# Which biaxial strain in the (110) plane gives GaP (zinc blende) the wanted density

This search sought the biaxial strain in the (110) plane giving GaP (zinc blende) a density of 4.00 g/cm³, within 0.01 g/cm³. All runs used PW91 with GPAW. Runs were possible only at -2, -1, 0, +1 and +2 %.

The search started at +1 %, which gave 3.88 g/cm³. The last value came out too low. As stretching a crystal usually lowers its density, the appropriate side was clear, and 0 % produced 3.94 g/cm³. A straight line through the two latest runs gave about −1.0 % for the target, so the next run was at −1 %, the closest available. It gave 3.99 g/cm³. That met the target of 4.00 g/cm³ within the tolerance, which closed the search.

The table below records every run from this study in the order it was carried out.

\begin{tabular}{lr}
\hline
strain (\%) & density (g/cm³) \\
\hline
1 & 3.88 \\
0 & 3.94 \\
-1 & 3.99 \\
\hline
\end{tabular}